At which strain along [010] under uniaxial stress does the Fermi velocity of Mn2CoNi (P2/m) reach 3.178 ×10⁵ m/s within 0.005 ×10⁵ m/s? Determined by calculations with r2SCAN in VASP. Crystal structures relaxed with PBEsol before these calculations. The available settings are limited to 0, +0.5, +1 and +1.5 %.

At 0 % the value is 3.240 ×10⁵ m/s.

+1 % is tried next, as the first run, made at the outermost setting, came out too high and left settings on one side only. Result: 3.181 ×10⁵ m/s.

That matches 3.178 ×10⁵ m/s within tolerance, and the search stops here, after two runs.